Among 15 crystals with the rock-salt structure, one with a mean nearest-neighbour distance of 2.094 Å within 0.040 Å is searched for. Each candidate is calculated in turn with PW91 using VASP 6.6.1. Each candidate is listed below together with its known mean atomic mass.

| candidate | mean atomic mass (u) |
|---|---|
| NaF | 21.0 |
| SnSb | 120.2 |
| HfN | 96.2 |
| CaTe | 83.8 |
| InP | 72.9 |
| GeSe | 75.8 |
| GeS | 52.3 |
| MgO | 20.2 |
| NaBr | 51.4 |
| NbN | 53.5 |
| InBi | 161.9 |
| GaAs | 72.3 |
| BaTe | 132.5 |
| InN | 64.4 |
| InAs | 94.9 |

Among crystals with the rock-salt structure, a higher mean atomic mass has mostly been found together with a larger mean nearest-neighbour distance in earlier calculations, and the search is guided accordingly.

The first candidate is GaAs, with a mean nearest-neighbour distance of 2.700 Å. This is too high, so a crystal with a lower mean atomic mass is taken next: MgO, with 20.2 u. It gives 2.121 Å. With two runs made in total, this crystal is identified as the one sought.